Using SIESTA with LDA, the density is calculated for one of 10 crystals that contain palladium after another, until one comes within 0.20 g/cm³ of 9.42 g/cm³. Below is the mean atomic mass of each candidate, known beforehand.

<table>
<tr><th>candidate</th><th>structure</th><th>mean atomic mass (u)</th></tr>
<tr><td>CoPdGe2</td><td>P2_1</td><td>77.65</td></tr>
<tr><td>HfAlPd2</td><td>Heusler</td><td>104.58</td></tr>
<tr><td>In2Pd</td><td>Immm</td><td>112.02</td></tr>
<tr><td>AlPd3Bi2Cl2</td><td>I-4m2</td><td>104.39</td></tr>
<tr><td>MnCoPd2</td><td>C2/m</td><td>81.68</td></tr>
<tr><td>YAlPd</td><td>P-62m</td><td>74.10</td></tr>
<tr><td>PdRu</td><td>P4/nmm</td><td>103.75</td></tr>
<tr><td>Al2Pd</td><td>P-62m</td><td>53.46</td></tr>
<tr><td>MgV3Cu3Pd</td><td>P4mm</td><td>59.27</td></tr>
<tr><td>BaPd2SeC</td><td>P4mm</td><td>88.23</td></tr>
</table>

The choice here is guided by earlier results for crystals that contain palladium, where a higher mean atomic mass has mostly come with a higher density.

1. A first calculation for PdRu yields a density of 12.63 g/cm³.
2. Too high. Moving to a lower mean atomic mass, the next choice is CoPdGe2 (77.65 u), which yields 9.53 g/cm³.

That matches 9.42 g/cm³ within the tolerance, so this crystal is the one sought, found after two runs.